Which of 12 crystals that contain sulfur has a formation energy of -0.30 eV/atom, within 0.05 eV/atom? The formation energy is calculated with PBEsol in CP2K, one candidate at a time.

The mean atomic mass of each candidate is already known and is listed below.

```
candidate	structure	mean atomic mass (u)
KTaS3	R3m	63
ZnPbS2	R-3m	84
HgS	P6_3mc	116
GePbTeS	R3m	110
Au2GeS3	Cc	94
Sr2PdS3	Immm	63
Nb2B2S7O	Cm	37
Ti2Pt2SeS7	Cm	66
IrS2	rutile	85
KVSO2	P4mm	31
Li2ZnSnS4	Pc	41
ZrHf2TiS8	I-42m	63
```

Previous results for crystals that contain sulfur relate the two properties. Those with a higher mean atomic mass mostly have a higher formation energy, and this directs the choice. ZrHf2TiS8 is calculated first and gives a formation energy of -1.39 eV/atom. To raise the value, a candidate with a higher mean atomic mass is taken: HgS, at 116 u. The result is -0.22 eV/atom. A straight line through the last two results puts the target at a mean atomic mass of about 112 u. Of the remaining candidates, GePbTeS is nearest, with 110 u. It gives -0.33 eV/atom. The result matches the target of -0.30 eV/atom within the tolerance. This crystal is the one looked for.